To find which of 8 crystals of space group Pmmm has a maximum zone-centre phonon frequency without LO shift of 746 cm⁻¹ within 20 cm⁻¹, I calculated the maximum zone-centre phonon frequency without LO shift for one candidate at a time with PBE in Quantum ESPRESSO. The table below gives the known mean atomic mass of each candidate.

| candidate | mean atomic mass (u) |
|---|---|
| CuPt3 | 162.2 |
| NiPt3S4 | 96.5 |
| SiGe2SnO8 | 35.0 |
| NaLi3H4 | 6.0 |
| KNaNbBiO6 | 46.0 |
| Ti2SiGe | 49.1 |
| Mg3ZnO4 | 25.3 |
| KNaTaNbO6 | 43.2 |

Among crystals of space group Pmmm, a higher mean atomic mass has mostly gone together with a lower maximum zone-centre phonon frequency without LO shift in earlier results, and we can use that to pick candidates.

1. Starting with SiGe2SnO8, the result is 844 cm⁻¹.
2. That is too high, so the next candidate should have a higher mean atomic mass: Ti2SiGe, with 49.1 u. It gives 356 cm⁻¹.
3. The linear estimate through the last two runs is a mean atomic mass near 37.8 u. The best match left is KNaTaNbO6, with 43.2 u, giving 867 cm⁻¹.
4. The result is above the target, so I moved to a crystal with a higher mean atomic mass, namely KNaNbBiO6 (46.0 u). That gives 748 cm⁻¹.

So this crystal is the one, found after four runs.